Among 10 crystals that contain thallium, which one reaches a bulk modulus of 24.14 GPa, within 3.00 GPa? Calculations with PET-MAD-S 1.6 in UPET go through them one at a time.

For every candidate, earlier calculations provide the volume per atom, listed below.

| candidate | volume per atom (Å³) |
|---|---|
| SrTl2PbI6 (C2/m) | 43.0 |
| TlCl (CsCl type) | 28.3 |
| TiTlCuN2 (P-4m2) | 16.5 |
| LaTlHg2 (Heusler) | 26.1 |
| RbMg2TlF6 (P4/mmm) | 13.4 |
| TlAgGeF6 (F-43m) | 16.8 |
| Tl2CS (R-3m) | 19.3 |
| TlPt5Pb (P4/mmm) | 18.5 |
| ZnTlGe (P6_3mc) | 25.4 |
| KTlCl2 (P-3m1) | 32.3 |

Previous results for crystals that contain thallium point to a simple pattern. Where the volume per atom is larger, the bulk modulus is mostly lower, and the search follows that.

The first candidate is Tl2CS, with a bulk modulus of 82.57 GPa. Above target. Next is KTlCl2, chosen for its larger volume per atom (32.3 Å³), and it gives 19.43 GPa. The last two results, taken on a straight line, suggest a volume per atom of roughly 31.3 Å³. Nearest to that among the rest is TlCl (28.3 Å³), giving 25.60 GPa. This is the crystal we were looking for, found after three runs.